The transverse speed of sound of crystals that contain boron: selection of a crystal with the wanted value

The search covers 9 crystals that contain boron, with a target transverse speed of sound of 2.717 km/s and a tolerance of 0.050 km/s. Calculations are made with CHGNet 0.3.0 in the chgnet package, one candidate at a time.

The mean atomic mass, already known for each candidate, is listed below.

```
candidate    structure  mean atomic mass (u)
CeRh3B           Pm-3m                  91.9
Al2BAs3           P3m1                  48.3
BP            wurtzite                  20.9
LaRh3B           Pm-3m                  91.7
HfRh3B           Pm-3m                  99.6
Ga2BAs3           P3m1                  62.5
NdRh3B           Pm-3m                  92.8
NbB2            P6/mmm                  38.2
BAs        zinc blende                  42.9
```

Earlier results for crystals that contain boron show that those with a higher mean atomic mass mostly have a lower transverse speed of sound. This is used to guide the choice of candidates. For CeRh3B, the first candidate, the transverse speed of sound comes out as 1.531 km/s. Since the value is too low, BP is calculated next for its lower mean atomic mass of 20.9 u. The result is 3.033 km/s. The linear estimate based on the last two results is a mean atomic mass of 35.8 u. NbB2, with 38.2 u, is the closest candidate left, and 2.739 km/s is obtained. The crystal sought is thus identified after three runs.